Which of the crystals that contain ruthenium comes closest to a target density of states near the Fermi level

Among 10 crystals that contain ruthenium, which one reaches a density of states near the Fermi level of 1.10 states/eV per atom, within 0.04 states/eV per atom? Candidates are calculated one by one with PBEsol in VASP 6.6.1. The crystal structures had been relaxed with PBE before these calculations.

The table lists the known mean atomic mass for each candidate.

| candidate | mean atomic mass (u) |
|---|---|
| Ba2TiRuO6 (P4/mmm) | 52 |
| Co3RuSi3Ge (R3) | 54 |
| NbCoRuMo (Pmmm) | 87 |
| RuGeO4 (Cmmm) | 40 |
| NiPtRu2 (C2/m) | 114 |
| TiRuO4 (Cmmm) | 35 |
| FeRu (CsCl type) | 78 |
| CuRu3 (P-6m2) | 92 |
| TaRu2 (cubic Laves) | 128 |
| TiRu (CsCl type) | 74 |

Among crystals that contain ruthenium, a higher mean atomic mass mostly goes with a higher density of states near the Fermi level, at least in earlier results. That is a useful guide here.

The first candidate is TiRuO4, and its density of states near the Fermi level comes out as 0.57 states/eV per atom. With the last result too low, TiRu follows (mean atomic mass 74 u, which is higher), and it gives 0.27 states/eV per atom. Against expectation, TiRu lands further from the target, which shows that mean atomic mass isn't the only factor. Since the result is below the target, I picked TaRu2, with a higher mean atomic mass of 128 u, and got 1.23 states/eV per atom. The last two results, joined by a straight line, reach the target at a mean atomic mass of about 121 u. So next is NiPtRu2, with 114 u, giving 1.52 states/eV per atom. Here NiPtRu2 breaks the rule of thumb, moving away from the target, so more than mean atomic mass matters. Since the result is above the target, I picked NbCoRuMo, with a lower mean atomic mass of 87 u, and got 1.10 states/eV per atom. Close enough: this is the crystal that was wanted.